This protocol describes a search for the strain along [1-100] under uniaxial stress at which the Drude plasma energy of MoP (WC type) equals 5.51 eV within 0.01 eV. All runs use LDA in VASP. The calculations used structures that had first been relaxed with PBEsol. For this question, only the settings -1.5, -0.75, 0, +0.75 and +1.5 % are open to us in the runs.

The first run, at 0 %, gives 5.55 eV. This is too high, and one point alone does not tell us which way to move. The second run, at -0.75 %, gives 5.59 eV. A straight line through the two latest points gives about +0.75 %. We run the nearest available setting, +0.75 %, and get 5.54 eV. Drawing a straight line through the last two results, we expect the target near +1.65 %. The closest setting we can use is +1.5 %. It gives 5.51 eV. Since this value is within the tolerance, we stop here, after four runs.